The lattice parameter b of AlNiCu (Imma) was calculated with the unnamed plane-wave code at the HSEsol level for several values of the pressure, until a value of 4.8211 Å was reached within 0.0030 Å. The search is limited to the values 0, 1.5, 3, 4.5 and 6 GPa, at which calculations can be performed.

A value of 4.8690 Å resulted from the initial run at 0 GPa.
The value obtained so far was too high. Since pressure usually shortens the lattice parameters, the search moved to 3 GPa, which gave 4.8366 Å.
The target is reached at about 4.4 GPa according to a straight line through the last two results. At 4.5 GPa, the closest available setting, 4.8199 Å was found.
This result agrees with the target within the tolerance, so that no further runs were required.